Using PET-OMat-S in UPET, the density of Sc3Ga2InN6 (Cm) is calculated at several values of the share of Sc replaced by Y until it comes to 6.43 g/cm³, within 0.03 g/cm³. The available settings are 0, 33.3, 66.7 and 100 %. Runs at other values are not possible.

We start at 0 % and obtain 5.83 g/cm³. First run: extreme setting, value too low. Only the settings on one side remain, so 33.3 % comes next. Result: 6.02 g/cm³.

That moved toward the target without reaching it. Going further, to 100 %, gives 6.43 g/cm³. Since this lies within the tolerance, the setting is accepted and the search ends.